In this exercise we ask at which pressure the mean nearest-neighbour distance of ZrTi (CsCl type) reaches 2.8089 Å, within 0.0060 Å. We answer the question with PBEsol calculations in SIESTA 5.4.2. Keep in mind that runs are available only at 0, 5, 10 and 15 GPa, so the answer has to be one of these values.

Our first run is at 0 GPa, and it comes out at 2.9239 Å. Our current result is too high, and we know that pressure usually brings the atoms closer together. This tells us which side of the range to search, and the next run, with 5 GPa, gives 2.8805 Å.

A straight line through the last two runs reaches the target at about 13.2 GPa. The nearest available setting is 15 GPa, and it gives 2.8102 Å. This result is within the tolerance, which completes the search.